The goal is a band gap of 0.973 eV, within 0.040 eV, among 10 crystals that contain hafnium. We calculate candidates one by one with LDA in PySCF. The crystal structures used here are relaxed beforehand with r2SCAN+D3(BJ).

For each candidate we already know the mean atomic mass, as listed below.

<table>
<tr><th>candidate</th><th>mean atomic mass (u)</th></tr>
<tr><td>HfSnSe3S (P3m1)</td><td>94</td></tr>
<tr><td>HfSn4Se10 (P-3m1)</td><td>96</td></tr>
<tr><td>HfWTeS3 (P3m1)</td><td>98</td></tr>
<tr><td>Hf2NbTe6 (P-31m)</td><td>135</td></tr>
<tr><td>HfTe2 (CdI2 type)</td><td>145</td></tr>
<tr><td>Hf2SnTe2Se4 (P3m1)</td><td>116</td></tr>
<tr><td>HfS2 (P2_1/m)</td><td>81</td></tr>
<tr><td>HfS2 (R-3m)</td><td>81</td></tr>
<tr><td>HfSnCl8 (P-1)</td><td>58</td></tr>
<tr><td>HfS2 (Fd-3m)</td><td>81</td></tr>
</table>

For crystals that contain hafnium, earlier results link a higher mean atomic mass to a smaller band gap in most cases, and we pick candidates accordingly.

We start with HfSnCl8, which gives 2.231 eV.

We need a lower result, so we take HfWTeS3, with a higher mean atomic mass of 98 u. The calculation gives 0.000 eV.

This is too low, so we move to a crystal with a lower mean atomic mass: HfS2 (P2_1/m), with 81 u. It gives 0.976 eV.

That hits the target: HfS2 (P2_1/m) gives 0.976 eV, and the search ends after three runs.